Here the search runs over 15 crystals of space group R-3m: the aim is a bulk modulus of 75 GPa, within 10 GPa, and each candidate is calculated on its own with PBEsol in VASP 6.6.1. The mean nearest-neighbour distance of every candidate is known from earlier calculations and is listed here.

```
candidate  mean nearest-neighbour distance (Å)
YSc2AlN4                                  2.22
InBiTe2                                   3.17
Ca2AsI                                    3.00
Cu                                        2.52
NiO                                       2.06
HfV2B6                                    1.94
CsYF4                                     2.34
CaZn3O4                                   2.18
ZrTiO4                                    2.09
ZnPbS2                                    2.65
Ta2MoB6                                   1.97
In2AsP                                    2.76
Sr2N                                      2.58
KLuTe2                                    3.13
Sr2BN2Cl                                  2.02
```

The choice is guided by what earlier results show for crystals of space group R-3m: those with a larger mean nearest-neighbour distance mostly have a lower bulk modulus.

For Cu, the first crystal calculated, the bulk modulus is 166 GPa.

Too high, so we turn to a larger mean nearest-neighbour distance, choosing Ca2AsI (3.00 Å), which gives 34 GPa.

Joining the last two results with a straight line gives a mean nearest-neighbour distance of about 2.85 Å for the target, and among the remaining crystals In2AsP (2.76 Å) lies nearest. Its result is 78 GPa.

This crystal is the one the search set out to find.